## Picking out one of the crystals of space group Cm by its Young's modulus

Let's find which of 10 crystals of space group Cm reaches a Young's modulus of 83.30 GPa, within 1.00 GPa. The Young's modulus of each candidate comes from Stillinger-Weber in LAMMPS, one at a time.

We can start from what earlier calculations tell us, namely the volume per atom of each candidate:

| candidate | volume per atom (Å³) |
|---|---|
| Cd4Te2SeS | 29.93 |
| ZnCd4Se3S2 | 25.44 |
| Cd4HgTe2Se3 | 30.14 |
| Zn7Hg2Te6S3 | 26.50 |
| Cd6Te5Se | 32.87 |
| Zn5Te2Se2S | 24.53 |
| Cd7HgS8 | 24.87 |
| Cd3HgTeSe2S | 28.48 |
| Cd3Hg3Te3Se2S | 30.30 |
| Cd2Hg2SeS3 | 25.70 |

We can lean on what is known for crystals of space group Cm. There, those with a larger volume per atom have mostly shown a lower Young's modulus, and this guides the choice.

So we try ZnCd4Se3S2 first, and the Young's modulus is 87.96 GPa.

The result is above the target, so we pick a crystal with a larger volume per atom, namely Zn7Hg2Te6S3 at 26.50 Å³, and get 69.08 GPa.

Fitting a straight line through the last two results gives a volume per atom near 25.70 Å³. We pick Cd2Hg2SeS3, at 25.70 Å³, the nearest one left, and get 77.95 GPa.

So where does that leave us? Going by the results so far and the rule we used to steer the search, the crystal we want should have a volume per atom somewhere between 25.44 Å³ and 25.70 Å³. None of the candidates we haven't tried yet falls in that window. The closest we got was ZnCd4Se3S2, at 87.96 GPa, so after three runs this is where the search ends without a match.